The aim is to find the pressure at which the volume per atom of TaV2 (cubic Laves) reaches 14.995 Å³, within 0.020 Å³. Calculations with SevenNet-l3i5 in SevenNet 0.13.0 answer this. The set of possible settings was limited to 0, 2, 4 and 6 GPa.

A first calculation at 0 GPa returns 15.158 Å³. The result so far is too high. It is known that pressure lowers the volume per atom. The next run therefore uses 4 GPa. It gives 14.860 Å³. A straight line through the last two runs reaches the target at about 2.2 GPa. The nearest available setting is 2 GPa. It gives 15.007 Å³. This value meets the target of 14.995 Å³ within the tolerance. The search is complete.